# A search among crystals of four elements for a given bulk modulus

Which of 12 crystals of four elements has a bulk modulus of 123 GPa, within 5 GPa? The bulk modulus is calculated with PBEsol in the unnamed plane-wave code, one candidate at a time. Values of volume per atom from earlier calculations are available for all candidates and are shown in the following table.

```
candidate    structure  volume per atom (Å³)
Sr2ScRuO6        Fm-3m                12.509
La3LuZr4O14       R-3m                13.708
BaSrHf2O6         Amm2                14.103
CrFeCoGe         F-43m                11.197
KAs4IO6         P6/mmm                18.434
Mg2ZnCdO4         P3m1                12.851
KLaSn2O6        P4/mmm                13.366
Y2ScInN4          C2/m                13.071
Ba2CaWO6          I4/m                14.546
Si3Ge2PbN8          Pm                11.935
Mg2SiGeSe6          R3                21.587
Ga6SbAsP4           Cm                21.741
```

Earlier results show a trend for crystals of four elements. Those whose volume per atom is larger mostly have a lower bulk modulus, and this guides the selection.

1. We start with BaSrHf2O6: 157 GPa.
2. To bring the value down, KAs4IO6 is chosen for its larger volume per atom of 18.434 Å³. It yields 37 GPa.
3. From a straight line through the last two points, the target lies at a volume per atom of about 15.330 Å³, so Ba2CaWO6, the nearest remaining candidate at 14.546 Å³, is next and gives 123 GPa.

This value matches the target of 123 GPa within the tolerance, so the search ends with this crystal.